Share of Ga replaced by Al and the lattice parameter c of GaAs (wurtzite)

At which share of Ga replaced by Al does the lattice parameter c of GaAs (wurtzite) reach 6.5950 Å, within 0.0004 Å? MS2 calculations in GPAW are used to find out. Runs are available only at 0, 16.7, 50, 83.3 and 100 %.

We begin at 100 % and obtain 6.5938 Å.

With the first run at an end of the range and its result too low, the remaining candidates lie on one side. 83.3 % is run next and gives 6.5952 Å. This meets the target of 6.5950 Å within the allowed deviation. No further runs are needed.